### Minimum direct gap screening of crystals of space group Fm-3m

Goal: pick, from 12 crystals of space group Fm-3m, a crystal with a minimum direct gap of 3.5 eV within 0.2 eV. The minimum direct gap comes from HSE06 runs in VASP 6.6.1, one candidate at a time. The crystal structures come from an earlier relaxation with r2SCAN.

We have the mean atomic mass for all candidates in advance, as listed here.

| candidate | mean atomic mass (u) |
|---|---|
| Rb2SiF6 | 35 |
| LaCl3 | 61 |
| Rb2PtI6 | 125 |
| Rb2TaNbO6 | 54 |
| Rb2TiCl6 | 48 |
| Sr2NbInO6 | 48 |
| Ba2ZrTiS6 | 61 |
| Ba2ZrTiSe6 | 89 |
| Sr2HfPbO6 | 66 |
| Cs2AgAsBr6 | 93 |
| Cs2HfI6 | 134 |
| Ba2ZrTiO6 | 51 |

The choice draws on earlier results for crystals of space group Fm-3m: where the mean atomic mass is higher, the minimum direct gap is mostly smaller. The first candidate is Ba2ZrTiSe6, with a minimum direct gap of 0.3 eV. That is too low, so the next candidate has a lower mean atomic mass: Rb2TiCl6, at 48 u. It gives 3.5 eV. This crystal fits the target of 3.5 eV, and the search stops here.